**Finding the biaxial strain in its plane that gives WMoSe2S2 (single layer) the wanted effective electron mass**

To find out at which biaxial strain in its plane the effective electron mass of WMoSe2S2 (single layer) equals 0.42 mₑ within 0.01 mₑ, a series of PBEsol runs was made in the unnamed code. Runs exist for 0, +0.75, +1.5 and +2.25 % and for no other settings.

We start at 0 %, which gives 0.46 mₑ. An extreme setting was tried first. The value there is too high. Only one direction is left open. Setting +1.5 % is run next. It yields 0.39 mₑ. The last two points, joined by a straight line, hit the target at about +0.86 %. At +0.75 %, the nearest setting on offer, the result is 0.42 mₑ. That result is within the tolerance, which ends the search.